The question here is at which pressure the band gap of ZnSe (wurtzite) reaches 1.43 eV, within 0.01 eV. We answer it with PBE calculations in FLEUR MaX-R8.1. The geometry of each crystal comes from an earlier relaxation with PBEsol. Keep in mind that runs are possible only at 0, 0.5, 1 and 2 GPa, and at no other setting.

At 0 GPa, our first calculation comes out at 1.40 eV. Starting at the edge of the available settings gave a value below what we want. Nothing lies past that edge, so the search can only continue inward, with 0.5 GPa. That run gives 1.43 eV. That falls within the tolerance, so we are done.